### Finding the pressure that gives GeSn2C (Pm) the lattice parameter b I want

The aim is to locate the pressure for which the lattice parameter b of GeSn2C (Pm) comes to 2.83 Å within 0.01 Å, using MACE-MPA-0 in MACE. The calculations can only be done at 0, 3, 6 and 12 GPa, not at values in between.

A first calculation at 0 GPa comes out at 2.86 Å. The value so far is too high, and since pressure usually shortens the lattice parameters, the next setting to try is 3 GPa, which gives 2.85 Å. Continuing in the same direction to 6 GPa, since the previous step did not go far enough, gives 2.83 Å. That falls within the tolerance, so no further runs are needed.